Which of 11 crystals of space group P-4m2 has a minimum direct gap of 3.47 eV, within 0.10 eV? The minimum direct gap is calculated with r2SCANh in VASP, one candidate at a time. Before these calculations, the structures were relaxed with PBEsol, which is not the method used here.

The table below gives the known mean atomic mass of every candidate.

```
candidate  mean atomic mass (u)
ZnCdO2                    52.45
GaInP2                    61.62
MgZnO2                    30.42
HgCdSe2                  117.74
GaInN2                    53.14
GaInAs2                   83.60
HfGeO4                    52.52
HfSnO4                    60.20
HgCdTe2                  142.05
ScInN2                    46.95
HfTiO4                    48.39
```

Among crystals of space group P-4m2, a higher mean atomic mass has in earlier results mostly gone with a smaller minimum direct gap. The search makes use of this.

Starting with HgCdSe2, the result is 0.70 eV.

Since the result is too low, ScInN2 is chosen next for its lower mean atomic mass of 46.95 u. The result is 3.00 eV.

A linear estimate places the target at a mean atomic mass of about 32.48 u. Among the remaining candidates, MgZnO2 is nearest with 30.42 u, and its result is 3.39 eV.

This crystal fulfils the requirement. No further candidates are examined.